Effect of share of Ga replaced by Sc on the lattice parameter a of GaN (wurtzite)

Target: a lattice parameter a of 3.496 Å for GaN (wurtzite), within 0.030 Å. Setting varied: share of Ga replaced by Sc. Method: PBEsol in VASP 6.6.1. Keep in mind that the calculations are available at 0, 25, 50, 75 and 100 % and at no other settings.

Starting at 25 %, we obtain 3.264 Å.

This falls short of the target, but the direction of change is not yet known. A run at 50 % gives 3.482 Å. This is acceptably close to the target of 3.496 Å, so the search is complete.